Finding the strain along [010] under uniaxial stress that gives Ga5InAs2N4 (Cm) a chosen uniaxial stress

Our task is to find the strain along [010] under uniaxial stress at which Ga5InAs2N4 (Cm) has a uniaxial stress of 2.7 GPa, within 0.5 GPa. Calculations with PBEsol, run in VASP, will answer it. We can carry out runs at -3, -1.5, +1.5 and +3 % and at no other settings.

Our first calculation is made at -3 %. It gives -4.8 GPa.

So far the value is too low. Physics gives a clear hint here: more stretching needs more tensile stress. Following that hint, we move to +1.5 % and obtain 2.5 GPa. This is within the tolerance, and the search ends here after two runs.